Calculations with HSE06@PBE in GPAW were run on one candidate at a time to find which of 15 crystals that contain oxygen had a minimum direct gap of 3.036 eV, within 0.200 eV. All structures used here had been relaxed beforehand with r2SCAN+D3(BJ).

For each candidate, the mean atomic mass was known beforehand:

| candidate | mean atomic mass (u) |
|---|---|
| AlHO2 (Cmc2_1) | 15.0 |
| Ge3Sb2O9 (P6_3/m) | 43.2 |
| Sb2O3 (Fd-3m) | 58.3 |
| H2O (P4_2nm) | 6.0 |
| H2SO3 (P1) | 13.7 |
| MgGeO3 (Pnma) | 29.0 |
| RuO4 (P-43n) | 33.0 |
| SbAsO4 (P2_1/m) | 43.4 |
| MgSnO2 (P2_1/m) | 43.8 |
| Hg2MoO4 (P2_1/c) | 80.2 |
| Ag2Bi2SO3 (Imm2) | 89.2 |
| GaN5O14 (I-4) | 18.2 |
| MgSn5O6 (Cm) | 59.5 |
| BaO (P4/nmm) | 76.7 |
| ZnCdH4O4 (P2/m) | 24.6 |

Among crystals that contain oxygen, a higher mean atomic mass had mostly gone with a smaller minimum direct gap in earlier results, and the choice was guided by this.

For the first candidate, Ag2Bi2SO3, the calculated minimum direct gap was 0.964 eV.

The value was too low. The search moved to a lower mean atomic mass with Sb2O3 (58.3 u), which gave 4.212 eV.

A straight line through the last two results put the target at a mean atomic mass of about 69.5 u. Of the remaining candidates, BaO came nearest, with 76.7 u, and it gave 5.126 eV.

Contrary to the rule of thumb, BaO moved the result away from the target. This showed that mean atomic mass alone did not decide the outcome, and the search went on. Being too high, the value called for a crystal with a higher mean atomic mass. Hg2MoO4, at 80.2 u, was chosen and gave 2.912 eV.

This crystal was accepted as the one sought, which ended the search.